Here the search runs over 14 films with (010) faces that contain silicon. The aim is a work function of 4.389 eV, within 0.030 eV, and each candidate is calculated separately with PBEsol in GPAW.

For each candidate, the mean nearest-neighbour distance is already known from previous calculations, and the table below gathers them.

\begin{tabular}{lrrr}
\hline
candidate & crystal structure & film & mean nearest-neighbour distance (Å) \\
\hline
SiGeSn2(010) & Cm & 5.5 Å & 2.714 \\
NbWSi3Ge(010) & Amm2 & 6.9 Å & 2.575 \\
PdPtSi2(010) & Pmn2\_1 & 11.1 Å & 2.411 \\
VW2Si6(010) & Immm & 15.6 Å & 2.541 \\
TiCoSi(010) & Pnma & 7.3 Å & 2.321 \\
Ni2SiGe(010) & Pmc2\_1 & 11.2 Å & 2.283 \\
TaW2Si4Ge2(010) & Cm & 4.6 Å & 2.530 \\
WSiGe(010) & Cm & 4.6 Å & 2.528 \\
TiVSi4(010) & Amm2 & 3.5 Å & 2.451 \\
NiPdSi2(010) & P2\_1/m & 10.2 Å & 2.294 \\
ZrHfCo4Si4(010) & C2/m & 7.4 Å & 2.322 \\
Sc2Pt3Si2(010) & Pbam & 4.3 Å & 2.519 \\
VWSi4(010) & Cmmm & 3.9 Å & 2.473 \\
Zr3Ru2WSi3(010) & Amm2 & 17.7 Å & 2.557 \\
\hline
\end{tabular}

Within films with (010) faces that contain silicon, earlier results show a larger mean nearest-neighbour distance mostly paired with a smaller work function, and this is what guides the choice here.

First we calculate Sc2Pt3Si2(010), which gives 3.863 eV. The value falls short, so we pick Ni2SiGe(010), whose mean nearest-neighbour distance is smaller at 2.283 Å. It yields 4.476 eV. The two latest results, taken on a straight line, point to a mean nearest-neighbour distance of roughly 2.316 Å. We choose TiCoSi(010), whose mean nearest-neighbour distance of 2.321 Å is the nearest remaining, and obtain 4.583 eV. With TiCoSi(010) the value moved the wrong way. The mean nearest-neighbour distance guides the search, but it does not decide everything, and we carry on. Since the value is too high, the next candidate is PdPtSi2(010), with a larger mean nearest-neighbour distance of 2.411 Å. Its result is 4.904 eV. Contrary to the rule of thumb, PdPtSi2(010) lies further from the target. Evidently the mean nearest-neighbour distance is not the whole story, and we continue. Since the value is too high, the next candidate is VWSi4(010), with a larger mean nearest-neighbour distance of 2.473 Å. Its result is 4.409 eV. The result meets the target of 4.389 eV within the tolerance, and this crystal is the one sought.